**Search over biaxial strain in the (001) plane for a chosen volume per atom in NbCu3Se4 (P-43m)**

The question is which biaxial strain in the (001) plane gives NbCu3Se4 (P-43m) a volume per atom of 20.827 Å³, within 0.080 Å³. It is answered by calculations with PBEsol, carried out in VASP 6.6.1. Calculations are available only at the following settings: -4.5, -3, -1.5 and 0 %.

The first setting tried is 0 %, and the value there is 21.883 Å³. As the result to date is too high, and because stretching a crystal usually gives it more volume, the search moves to -1.5 %. This gives 21.357 Å³.

On a straight line through the two latest runs, the target falls at about -3.0 %. At -3 %, the nearest setting, the value is 20.848 Å³. That is close enough to 20.827 Å³, and no further runs are made. In total three runs were needed.